**Selecting a crystal from the crystals of space group R-3 by its formation energy**

Calculations with GPAW 26.7.0 at the PBEsol level were carried out candidate by candidate to find which of 11 crystals of space group R-3 has a formation energy of -1.6187 eV/atom within 0.0900 eV/atom.

Each candidate's mean atomic mass, known in advance, is listed below.

```
candidate  mean atomic mass (u)
ZrZnBr6                      80
AsTe3H                       92
LiBi6Se8                    126
MnSnO3                       44
TiNiO3                       31
MnFeF6                       28
Ti3SnO8                      33
Li2TaNbS6                    48
ZnSiO3                       28
Ge3SnO8                      39
CaY2FeO6                     37
```

Earlier results for crystals of space group R-3 show that those with a higher mean atomic mass mostly have a higher formation energy. This guides the choice among the candidates.

The search starts with TiNiO3, which yields a formation energy of -2.1112 eV/atom. Since the result falls short of the target, we moved to a higher mean atomic mass and calculated Li2TaNbS6 (48 u), obtaining -0.9874 eV/atom. As the result is too high, CaY2FeO6 was taken next because of its lower mean atomic mass, 37 u, and it gives -2.7405 eV/atom. A linear estimate from the last two results places the target near a mean atomic mass of 44 u. The closest remaining candidate is MnSnO3, with 44 u. It gives -1.5119 eV/atom. On a linear estimate from the two most recent results, the target corresponds to a mean atomic mass near 43 u. The closest remaining candidate is Ge3SnO8, at 39 u. Its result is -1.6013 eV/atom. The search therefore ends with this crystal, which is the one that was sought.